# Dependence of the band gap of HfSi2GeO8 (Pmmm) on the pressure

At what pressure does the band gap of HfSi2GeO8 (Pmmm) come to 3.77 eV, within 0.01 eV? To find out, calculations were run with HSE06@PBE in GPAW. All structures had first been relaxed using r2SCAN, and these calculations start from the relaxed geometries. Calculations are available only at the settings 0, 5, 10 and 20 GPa.

Starting at 0 GPa, the calculation produces 3.66 eV.

The result of the first run, made at an end of the range, is too low. Only settings on one side are left, and 10 GPa comes next, giving 3.79 eV.

Since the results at 0 GPa and 10 GPa fall on opposite sides of the target, a run at 5 GPa, which lies between them, comes next. It yields 3.73 eV.

Between the neighbouring settings 5 GPa and 10 GPa, the result passes the target of 3.77 eV, but neither setting gives a value within the tolerance. The closest result, 3.79 eV, belongs to 10 GPa. A linear estimate between the two puts the target at about 8.3 GPa.

The table below lists all runs described above, in the order in which they were carried out.

| pressure (GPa) | band gap (eV) |
|---|---|
| 0 | 3.66 |
| 10 | 3.79 |
| 5 | 3.73 |